At which shear strain between [001] and [100] does the mean nearest-neighbour distance of Ca2Cd2SbAsI2 (Fmm2) reach 2.7798 Å, within 0.0003 Å? Calculations with SevenNet-0 in SevenNet answer this. Only the settings 0, +1.2, +2.4 and +3.6 % are available for a run, and the search stays within them.

A first run at 0 % returns 2.7868 Å. The search starts at the end of the available range, but the value there is too high. As a result, every remaining candidate lies on one side, and +1.2 % comes next. It yields 2.7803 Å. The value moves toward the target without reaching it. A run further on, at +2.4 %, returns 2.7788 Å. Neither +1.2 % nor +2.4 % reaches the target within the tolerance, although their results lie on either side of 2.7798 Å, and no setting exists between them. The search therefore reports +1.2 %, the closer of the two, with 2.7803 Å. Connecting the two results by a straight line gives about +1.6 % for the target.